### Progress on finding the biaxial strain in the (001) plane that gives SnO2 (rutile) the wanted minimum direct gap

We have been determining, by calculation with AM05 in ABINIT, which biaxial strain in the (001) plane gives SnO2 (rutile) a minimum direct gap of 0.78 eV to within 0.02 eV. The set of settings we were able to run comprises -1.5, 0, +1.5 and +3 % and nothing else.

The first run, at 0 %, gave 1.00 eV. The result lay too high. To learn which way to move, we ran a second calculation at +3 %, giving 0.78 eV. This brought the search to an end after two runs: the setting +3 % gives 0.78 eV, as close to 0.78 eV as required.